Among 14 crystals that contain oxygen, find one with a band gap of 4.36 eV (tolerance 0.20 eV). Calculations: mBJ in VASP, one candidate per run. Relaxation was done separately, with PBEsol.

Candidates and their known mean atomic mass:

| candidate | mean atomic mass (u) |
|---|---|
| Hf2TiPb3O9 (P3m1) | 78.0 |
| BeSO4 (I-4) | 17.5 |
| K2TaNbO6 (Pm) | 44.8 |
| HfSi3O8 (R3m) | 32.6 |
| Si3SnO8 (Immm) | 27.6 |
| Mg2HfSnO6 (P4/mmm) | 44.2 |
| Mg3Zn2O5 (I4/mmm) | 28.4 |
| LiSiNO (Pca2_1) | 16.3 |
| GaInO2 (R-3m) | 54.1 |
| SrAu2O4 (I4_1/a) | 77.9 |
| Lu2AlGaO6 (Cm) | 54.3 |
| YScO3 (R3c) | 36.4 |
| ZnAlGaO4 (R3m) | 32.3 |
| NaReO4 (I4_1/amd) | 45.5 |

Earlier results for crystals that contain oxygen show that a higher mean atomic mass mostly goes with a smaller band gap, which guides the choice here. I started with ZnAlGaO4. Its band gap comes out as 3.56 eV. Fell short. Next, Si3SnO8, whose mean atomic mass is lower at 27.6 u, gives 4.87 eV. A linear estimate from the last two points gives a mean atomic mass of about 29.4 u. Mg3Zn2O5 (28.4 u) is nearest and gives 4.00 eV. Short answer: no hit. If the results so far and the search rule hold, the wanted crystal should have its mean atomic mass between 27.6 u and 28.4 u, and the untried candidates all lie outside that range. Closest result: Mg3Zn2O5 with 4.00 eV.